**Finding a suitable Fermi velocity among crystals that contain titanium**

Among 8 crystals that contain titanium, we look for one with a Fermi velocity of 3.179 ×10⁵ m/s, within 0.200 ×10⁵ m/s. The Fermi velocity is calculated with PBE using Elk 10.4.9, for one candidate after another. These calculations start from structures that had been relaxed with r2SCAN, not with the method used for the values themselves.

The mean atomic mass is already known for every candidate and is listed in the table below.

<table>
<tr><th>candidate</th><th>mean atomic mass (u)</th></tr>
<tr><td>TiMo (R-3m)</td><td>71.91</td></tr>
<tr><td>TiCd (R-3m)</td><td>80.14</td></tr>
<tr><td>TiAl2W (Pmmm)</td><td>71.42</td></tr>
<tr><td>TiTaCN (P4/mmm)</td><td>63.71</td></tr>
<tr><td>TiN (rock salt)</td><td>30.94</td></tr>
<tr><td>TiIn2Ag (P3m1)</td><td>96.34</td></tr>
<tr><td>Ti2N (R-3m)</td><td>36.58</td></tr>
<tr><td>TiPd (CsCl type)</td><td>77.14</td></tr>
</table>

The choice is guided by earlier results for crystals that contain titanium. In these, a higher mean atomic mass mostly comes with a lower Fermi velocity. The search starts with TiIn2Ag, which gives 2.647 ×10⁵ m/s. Below the target: a lower mean atomic mass is needed, and TiCd, at 80.14 u, gives 2.850 ×10⁵ m/s. That is too low, so the next candidate should have a lower mean atomic mass: TiPd (CsCl type), at 77.14 u. It gives 3.628 ×10⁵ m/s. After three runs, it is worth taking stock. The rule behind the search, together with the values computed so far, places the wanted mean atomic mass between 77.14 u and 80.14 u. None of the candidates left to try has a value in that interval, so the search stops at this point. Of the crystals computed, TiCd came closest, at 2.850 ×10⁵ m/s.